The task: find the biaxial strain in the (001) plane at which Ga5InN6 (Cm) has a density of 6.00 g/cm³, to within 0.02 g/cm³. We compute with PBE in VASP. Only -2, -1, 0, +1 and +2 % are available as settings for the runs.

At 0 %, the first calculation yields 6.09 g/cm³. The current result is too high. We use the fact that stretching a crystal usually lowers its density and choose +1 % as the next setting. This run gives 6.01 g/cm³. That is close enough to the target 6.00 g/cm³, and the search ends. It takes two runs in total.